The task is to find the pressure at which Si2GeSn (P3m1) has a density of 4.369 g/cm³, within 0.010 g/cm³. For this, calculations are made with PBE in the unnamed plane-wave code. Calculations can be run only at the following settings: 0, 1, 2 and 4 GPa.

The search is started at 0 GPa, where 4.128 g/cm³ is obtained. The result obtained so far is too low. This can be corrected by using the fact that pressure raises the density. On that basis 2 GPa is chosen, giving 4.254 g/cm³. The next setting is found with a straight line through the last two runs, which meets the target at about 3.8 GPa. At 4 GPa, the nearest setting available, a value of 4.371 g/cm³ is obtained. The required accuracy has been reached, and the search is finished with three runs.